### A crystal with the wanted mean nearest-neighbour distance among crystals that contain antimony

Which of the 11 crystals that contain antimony has a mean nearest-neighbour distance of 2.687 Å, give or take 0.020 Å? I checked one candidate at a time with r2SCAN calculations in VASP. Below is the mean atomic mass of each candidate, which was known beforehand.

```
candidate	structure	mean atomic mass (u)
Ga3SbS4	I4/mmm	57.40
Ga4SbP2N	P-4m2	59.58
AlInSb2N4	P-4m2	55.17
PtSb2	P-3m1	146.20
RbSbO3	cubic perovskite	51.05
Cd4Sb6ICl	C2	111.88
Y3Sc3FeSbP	Pm	67.80
Zn2Sn2SbAs2P	C2	83.84
NiCu2Ag3Sb2	R3m	94.11
Al4GaSb2As3	R3m	64.59
AlGa2Sb2As	F222	80.81
```

Among crystals that contain antimony, a higher mean atomic mass has mostly gone with a larger mean nearest-neighbour distance in earlier results. That steered which candidate I picked next.

The first candidate was Cd4Sb6ICl, and its mean nearest-neighbour distance came out as 2.782 Å. To bring the value down, I chose NiCu2Ag3Sb2, with a lower mean atomic mass of 94.11 u, and it gave 2.693 Å. That puts it within the tolerance, so I stopped the search with this crystal.